To find a crystal with a minimum direct gap of 1.89 eV (within 0.10 eV) among 14 crystals that contain sulfur, I ran r2SCAN+D4 calculations in VASP, one candidate after another. Bear in mind that the structures were relaxed with a different method, r2SCAN, before these runs. The mean atomic mass of each candidate, which was already available, is shown in the table that follows.

```
candidate    structure  mean atomic mass (u)
Zn5Cd3S8          P3m1                  57.5
MgZn7Se2S6        P3m1                  52.0
ZnCd2SeS2        I-4m2                  72.2
SrSO3           P2_1/m                  33.5
Cd2SeS          P4/nmm                  84.0
CdSbS2Br          C2/m                  75.6
Zn3CdTeSeS2         Cm                  72.4
KAgSb2S4            C2                  64.8
NaHS            P2_1/m                  18.7
Zn3Cd3Te4S2         Pm                  92.3
MgZn4S5            I-4                  44.6
MgHg4S5            I-4                  98.7
Zn2SeS              Cm                  60.4
MgCu2SiSe3S         Cm                  56.1
```

Past results for crystals that contain sulfur show the mean atomic mass and minimum direct gap moving in opposite directions for the most part, with a higher mean atomic mass generally meaning a smaller minimum direct gap. That shaped the order of the search.

I started with MgHg4S5, which came out at 0.57 eV. The value falls short, which calls for a lower mean atomic mass. CdSbS2Br, with 75.6 u, gave 1.86 eV. This crystal fits the target, so no further candidates needed checking.